The task is to find the pressure that brings the maximum atomic spin moment of LaRu3Pb2 (P6/mmm) to 0.11 μB, within 0.01 μB. Calculations with vdW-DF2 in SIESTA 5.4.2 answer it. The crystal structures come from an earlier relaxation with PBEsol. At present the workflow accepts just the settings 0, 1.5, 3 and 6 GPa.

At 3 GPa, the first calculation yields 0.06 μB. Since the value is too low and one point gives no direction, we make a second run at 6 GPa. It yields 0.00 μB.

A linear estimate from the last two runs puts the target near 0.5 GPa. We run the nearest available setting, 0 GPa, and get 0.11 μB. This falls within the tolerance, which completes the search in three runs.